Target: a density of 3.40 g/cm³ for MoS3 (Pnma), within 0.01 g/cm³. Setting varied: biaxial strain in the (001) plane. Method: rev-vdW-DF2 in VASP 6.6.1. The data set covers -1.2, 0, +1.2 and +2.4 % and no other settings.

First run: at 0 %, 3.35 g/cm³.
The last value was too low. It is known that stretching a crystal usually lowers its density. The next run therefore uses -1.2 %, and the result is 3.39 g/cm³.
This matches the target of 3.40 g/cm³ within the tolerance. The search stops after two runs.